## Search for the biaxial strain in the (10-10) plane that sets the band gap of SiO2 (P6_222)

For SiO2 (P6_222), the biaxial strain in the (10-10) plane is sought at which the band gap equals 6.221 eV to within 0.009 eV. Each run uses r2SCAN in VASP 6.6.1. The available settings are limited to -1, 0, +1 and +2 %.

A first calculation at 0 % gives 6.285 eV.

The result is too high. With only one point the direction is unknown, so the next run is at +1 %, giving 6.221 eV. With this result inside the tolerance, the search is complete after two runs.